## Searching crystals that contain hydrogen for one with a wanted density

You wanted to know which of the 13 crystals that contain hydrogen has a density of 1.60 g/cm³, within 0.10 g/cm³. Since the density has to be calculated for one candidate at a time, I ran them one after another with r2SCAN+rVV10 in the unnamed code.

The mean atomic mass, which did not need calculating, is given for each candidate in the table below.

<table>
<tr><th>candidate</th><th>mean atomic mass (u)</th></tr>
<tr><td>HC2 (P2_1/c)</td><td>8.3</td></tr>
<tr><td>H5C5N3O (P-1)</td><td>8.8</td></tr>
<tr><td>H2SeC6S2I2 (P-1)</td><td>36.2</td></tr>
<tr><td>TaNbH2O6 (R-3)</td><td>37.2</td></tr>
<tr><td>H2SeC6S2Br2 (P-1)</td><td>29.0</td></tr>
<tr><td>PH20C20S12O4F6 (P-1)</td><td>13.6</td></tr>
<tr><td>NiH2O2 (C2/m)</td><td>18.5</td></tr>
<tr><td>H2SeC6S2Cl2 (P-1)</td><td>22.2</td></tr>
<tr><td>CdH2O2 (P-3m1)</td><td>29.3</td></tr>
<tr><td>ZnH6C2 (P2_1/c)</td><td>10.6</td></tr>
<tr><td>MgH6C2 (P2_1/c)</td><td>6.0</td></tr>
<tr><td>MnH2O2 (C2/m)</td><td>17.8</td></tr>
<tr><td>MgH2O2 (P-3m1)</td><td>11.7</td></tr>
</table>

Among crystals that contain hydrogen, a higher mean atomic mass has mostly gone with a higher density in earlier results, which helped decide which candidate to try.

I started with CdH2O2, whose density came out at 5.01 g/cm³.

To bring the value down, the next candidate needed a lower mean atomic mass, so I took MgH6C2 (6.0 u), which gave 1.20 g/cm³.

On a straight line through the previous two points the target falls at a mean atomic mass of about 8.4 u. Taking the nearest candidate left, HC2 (8.3 u), gave 1.47 g/cm³.

The last two results, joined by a straight line, point to a mean atomic mass of about 9.4 u. Among the remaining crystals H5C5N3O is closest, with 8.8 u, and it gave 1.59 g/cm³.

This is therefore the crystal the search was meant to find, reached after four runs.